Reaching a wanted electron affinity in Na2Se (antifluorite) by adjusting the thickness of a film with (110) faces

We now ask at which thickness of a film with (110) faces the electron affinity of Na2Se (antifluorite) reaches 2.41 eV, to within 0.02 eV, and we answer this with calculations using PBE in SIESTA 5.4.2. In answering this, we are restricted to the settings at which a run can be made, namely 4.8, 9.7, 14.5 and 19.4 Å.

We begin at 14.5 Å, where the calculation yields 2.36 eV. This is too low, and a single run does not tell us which way to move, so we make a second run at 9.7 Å. It gives 2.24 eV. Since the last step took us away from the target, we try 19.4 Å, on the opposite side, where the calculation gives 2.41 eV. The result therefore lies close enough to the target of 2.41 eV, and we stop after three runs.

To summarise the procedure, the table lists every run described so far, in the sequence in which it was performed.

| thickness (Å) | electron affinity (eV) |
|---|---|
| 14.5 | 2.36 |
| 9.7 | 2.24 |
| 19.4 | 2.41 |